Search over biaxial strain in the (001) plane for the minimum optical phonon frequency of KMgF3 (cubic perovskite)

At which biaxial strain in the (001) plane does the minimum optical phonon frequency of KMgF3 (cubic perovskite) reach 129 cm⁻¹, within 1 cm⁻¹? Calculations with PBE in VASP 6.6.1 answer this. The available settings are limited to 0, +1.2, +2.4 and +3.6 %.

The search starts at +3.6 %, which gives 120 cm⁻¹.

The starting setting lay at the limit of the range, and its value was below the target. All remaining candidates lay on one side of it. +2.4 % was tried next and gave 129 cm⁻¹.

The target of 129 cm⁻¹ is met within the tolerance, and the search is complete.